To see where the band gap of RbNaF2 (P4/mmm) comes to 4.491 eV within 0.007 eV, I varied the thickness of a film with (110) faces and calculated each case with PBEsol in Quantum ESPRESSO. Of all the settings, only 5.3, 7.9, 10.6 and 13.2 Å are open to me for runs.

My first run, at 10.6 Å, gave 4.614 eV.

Since the value was too high and one run says nothing about the direction, I checked 13.2 Å too and found 4.631 eV.

That moved away from the target. I switched to 7.9 Å, on the other side, and got 4.530 eV.

That moved toward the target, though not enough. I continued to 5.3 Å and got 4.496 eV.

This meets the target of 4.491 eV within the tolerance, and I ended the search after four runs.

I have put all of these runs in a table below, in the order they were done.

| thickness (Å) | band gap (eV) |
|---|---|
| 10.6 | 4.614 |
| 13.2 | 4.631 |
| 7.9 | 4.530 |
| 5.3 | 4.496 |